**Reaching a target Debye temperature for Al2GaBN4 (I-42m) by varying the biaxial strain in the (100) plane**

Using Quantum ESPRESSO 7.5 with PBEsol, we search for the biaxial strain in the (100) plane at which the Debye temperature of Al2GaBN4 (I-42m) comes to 915.0 K within 0.4 K. The choice is restricted to the settings -0.8, 0, +0.8 and +1.6 %, since runs are possible at these values only.

Our first run is at 0 % and gives 922.5 K. The result lies above the target. To learn which way to go, we add a run at +0.8 %, which gives 919.6 K. A linear estimate from the last two results puts the target near +2.07 %. We therefore run at +1.6 %, the closest available setting, and obtain 915.2 K. This run meets the target. At +1.6 % we obtain 915.2 K, and the search ends after three runs.